**Finding the strain along [1-100] under uniaxial stress at which ZrHfVTe6 (P3m1) reaches a given maximum atomic spin moment**

The problem is to find the strain along [1-100] under uniaxial stress at which the maximum atomic spin moment of ZrHfVTe6 (P3m1) reaches 1.36 μB, within 0.01 μB. Calculations with PBE+D3(BJ) in GPAW 26.7.0 are used to answer it. The admissible settings for a run are 0, +1.5, +3 and +4.5 %. No other values can be treated.

The calculation at 0 %, our starting point, gives 1.34 μB.

The first run was placed at one end of the range of settings, and its result came out too low. Only settings on one side are left to try, so the search moves to +1.5 %, which gives 1.36 μB. The result is within the tolerance, so the target of 1.36 μB is met and no further runs are needed.